Among 9 crystals that contain indium, we looked for an elastic constant C44 of 26 GPa to within 4 GPa, calculating one candidate at a time with r2SCAN in the unnamed plane-wave code.

The table below lists the mean nearest-neighbour distance of each candidate, taken from earlier calculations.

```
candidate   structure  mean nearest-neighbour distance (Å)
In2CdSe4          I-4                                2.615
Hf3InN4         Pm-3m                                2.290
YSc3InN5         I4mm                                2.241
Mg3InC          Pm-3m                                2.418
InAgSe2         P-4m2                                2.625
In2CuAsSe2      I-4m2                                2.530
Zr2InC       P6_3/mmc                                2.522
YInN2          P4/mmm                                2.395
GaIn2BiO6          R3                                2.074
```

Earlier results had shown that, for crystals that contain indium, the mean nearest-neighbour distance and elastic constant C44 mostly move in opposite directions, a larger mean nearest-neighbour distance going with a lower elastic constant C44. This informed the choice.

The search began with YInN2. Its elastic constant C44 was 118 GPa.

Too high. The next candidate, InAgSe2, had a larger mean nearest-neighbour distance of 2.625 Å and came out at 18 GPa.

A straight line through the last two results put the target at a mean nearest-neighbour distance of about 2.607 Å. The nearest remaining candidate was In2CdSe4 (2.615 Å), which gave 23 GPa.

This crystal met 26 GPa, which ended the search after three runs.